**Finding the biaxial strain in the (100) plane at which Hg3TeS2 (C2) reaches a target mean nearest-neighbour distance**

Calculations with PBE+D3(BJ) in ABINIT 10.8.3 are used to locate the biaxial strain in the (100) plane at which Hg3TeS2 (C2) has a mean nearest-neighbour distance of 2.460 Å, within 0.001 Å. Calculations are available only at 0, +1.2, +2.4 and +3.6 %.

At 0 %, the starting point, the value is 2.466 Å. A value that is too high at the extreme setting of the range leaves only one direction open. The search continued with +1.2 % and obtained 2.464 Å. A linear estimate from the last two runs places the target near +3.6 %. The closest setting that can be used is +3.6 %, and it yields 2.456 Å. A straight line through the last two runs reaches the target at about +2.4 %. The nearest available setting is +2.4 %, which gives 2.460 Å. With this result inside the tolerance, the search is complete.

The table that follows gives each run from the preceding description in chronological order.

```
strain (%)  mean nearest-neighbour distance (Å)
0                                         2.466
1.2                                       2.464
3.6                                       2.456
2.4                                       2.460
```